Using Quantum ESPRESSO with rev-vdW-DF2, the density is calculated for one of 17 crystals of space group P3m1 that contain sulfur after another, until one comes within 0.20 g/cm³ of 5.17 g/cm³.

The mean atomic mass of each candidate is already known and listed below.

| candidate | mean atomic mass (u) |
|---|---|
| AlSnPS | 52.18 |
| NbPtSe2S2 | 85.01 |
| Mo2Te3S | 101.13 |
| ReMo3Se3S5 | 72.61 |
| PtSnS4 | 73.67 |
| InGe2SbS5 | 60.24 |
| TaReSe2S2 | 98.20 |
| GaGe2SbS5 | 55.23 |
| ReSnSe2S2 | 87.83 |
| MoSbS3 | 62.78 |
| Al2CuPbS5 | 53.89 |
| ReMo3Te3S5 | 84.76 |
| NbMoSe3S | 76.30 |
| ZrTiSeS3 | 52.37 |
| Ti2TeSe2S | 68.89 |
| AlGe2SbS5 | 50.48 |
| WMoTe3S | 115.77 |

Earlier results for crystals of space group P3m1 that contain sulfur show that those with a higher mean atomic mass mostly have a higher density, which helps guide the choice. Starting with WMoTe3S, the calculation gives 8.20 g/cm³. To bring the value down, a crystal with a lower mean atomic mass is needed. NbMoSe3S, with a mean atomic mass of 76.30 u, gives 6.16 g/cm³. A linear estimate based on the last two results gives a mean atomic mass of about 57.15 u. Since GaGe2SbS5 is nearest among those left, at 55.23 u, it is calculated next and gives 4.42 g/cm³. The last two results, joined by a straight line, suggest a mean atomic mass of about 64.31 u. Next is therefore MoSbS3, at 62.78 u, the nearest remaining candidate, giving 4.94 g/cm³. A linear estimate from the last two results points to a mean atomic mass of about 66.12 u. Ti2TeSe2S, at 68.89 u, is the nearest of those left, and its result is 5.05 g/cm³. This crystal is within the tolerance, and the search is complete.